Determination of the pressure required for a given minimum direct gap of K2BrCl (P4/mmm)

Calculations with PBE, carried out in Elk, are used to find the pressure at which K2BrCl (P4/mmm) has a minimum direct gap of 5.21 eV, to within 0.03 eV. At settings other than 0, 1.5, 3 and 4.5 GPa, no runs could be done.

Starting at 3 GPa, one obtains 5.05 eV. The value lies below the target. To establish the direction of change, a further run is made at 4.5 GPa, which yields 5.21 eV. With this value the tolerance is met, and the search is complete.